For K5AgS3 (P-62m), we search for the biaxial strain in the (0001) plane that gives a volume per atom of 33.870 Å³ within 0.200 Å³. The calculations use PBEsol in Quantum ESPRESSO. Only the settings -3, -1.5, 0, +1.5 and +3 % are open to calculation.

Our first run uses 0 % and returns 31.979 Å³. The current result is too low. It is known that stretching a crystal usually gives it more volume. The search accordingly steps to +1.5 %, where the value becomes 32.894 Å³. Drawing a straight line through the last two results, we expect the target at about +3.1 %. The nearest setting, +3 %, yields 33.872 Å³. The value falls within the tolerance, and the search concludes here.